### Which of the crystals of three elements has the wanted effective hole mass

Among 8 crystals of three elements, we look for one whose effective hole mass is 0.202 mₑ, to within 0.050 mₑ. Each candidate is calculated separately with PBE, using VASP 6.6.1.

Before starting, it helps to recall the band gap of the candidates, known from earlier calculations:

| candidate | structure | band gap (eV) |
|---|---|---|
| Sc2GeS4 | I-4m2 | 0.517 |
| Sc5AlN6 | P31m | 0.751 |
| TiZnO3 | R-3 | 3.019 |
| ZrSnO4 | Pc | 2.817 |
| Ga3In4P7 | R3m | 0.515 |
| HfSi5N8 | R-3m | 1.887 |
| LiZnAs | half-Heusler | 0.533 |
| AlGa2N3 | Cc | 2.317 |

The choice is guided by what earlier results show for crystals of three elements. Within this group, a larger band gap mostly comes with a larger effective hole mass. Our starting candidate is HfSi5N8. Its effective hole mass turns out to be 0.616 mₑ. That lies above the target, so we look for a smaller band gap. The choice is Sc5AlN6, whose band gap is 0.751 eV, and the result is 0.382 mₑ. We are above the target, and a crystal with a smaller band gap comes next: Sc2GeS4, at 0.517 eV. Its result is 0.228 mₑ. With this, the target of 0.202 mₑ is met, and the search among the crystals ends.